Finding the share of Ca replaced by Mg that gives Ca3N2 (R-3c) its target lattice parameter c

We want the share of Ca replaced by Mg at which the lattice parameter c of Ca3N2 (R-3c) comes to 14.30 Å, give or take 0.10 Å, and we are finding it with LDA in CP2K. The available settings are 0, 33.3, 50, 83.3 and 100 %, and nothing in between can be run.

At 50 %, the starting point, the result is 15.37 Å.

Since the value is too high and one run can't show the direction, we checked 100 % as well, which gives 14.28 Å. This meets the target of 14.30 Å within the tolerance, and the search is finished.